## Share of Se replaced by Te as a means of setting the linear thermal expansion coefficient at 300 K of ZnSe (zinc blende)

Using UPET and PET-OMAD-S, a series of runs was performed on ZnSe (zinc blende) to locate the share of Se replaced by Te at which its linear thermal expansion coefficient at 300 K equals 7.03 ×10⁻⁶/K within 0.07 ×10⁻⁶/K. Calculations are available only at 0, 25, 50, 75 and 100 %.

At 100 %, the initial calculation yields 8.36 ×10⁻⁶/K.

With the first run at the outermost setting and its value too high, only settings on the opposite side are left to consider. The next run, at 75 %, gives 7.92 ×10⁻⁶/K.

A straight line through the last two runs reaches the target at about 24 %. The nearest available setting, 25 %, gives 7.76 ×10⁻⁶/K.

Since the last change was in the correct direction but insufficient, 0 % is tried next and yields 7.00 ×10⁻⁶/K.

As this lies within the tolerance around the target value, 7.03 ×10⁻⁶/K, the search stops here after four runs.

An interpolation between the runs places the exact target of 7.03 ×10⁻⁶/K near 1.0 %.